Here the task is to find the pressure that brings the volume per atom of SiSn (I-4m2) to 20.305 Å³, with a tolerance of 0.070 Å³. The runs are done with PBEsol in the unnamed plane-wave code. I can only run the calculation at 0, 1.5, 3 and 6 GPa, so I will restrict the search to these settings.

At 0 GPa I obtain 21.047 Å³.

The value so far is too high. Since pressure lowers the volume per atom, I move to 1.5 GPa, which gives 20.643 Å³.

A linear estimate based on the last two runs points to about 2.8 GPa. At 3 GPa, the nearest available setting, the result is 20.278 Å³.

This is near enough to 20.305 Å³, and the search is finished.

For reference, here are all of these runs in the order I carried them out.

| pressure (GPa) | volume per atom (Å³) |
|---|---|
| 0 | 21.047 |
| 1.5 | 20.643 |
| 3 | 20.278 |